### Biaxial strain in the (001) plane as a means of fixing the mean nearest-neighbour distance of LaScTa2O8 (Cm)

For LaScTa2O8 (Cm), the biaxial strain in the (001) plane is sought that gives a mean nearest-neighbour distance of 2.0058 Å, with a tolerance of 0.0008 Å. All runs use MACE-MPA-0 in MACE. The available settings are limited to -1, 0, +1 and +2 %, and each run uses one of these.

Run 1, at +2 %, gives 2.0106 Å.

The current result is too high. It is known that stretching a crystal usually moves its atoms apart, so the search moves to 0 %, where the value is 2.0008 Å.

The last two runs, joined by a straight line, place the target at about +1.0 %. At +1 %, the nearest setting available, the result is 2.0055 Å.

This meets the target of 2.0058 Å within the tolerance, and the search stops here.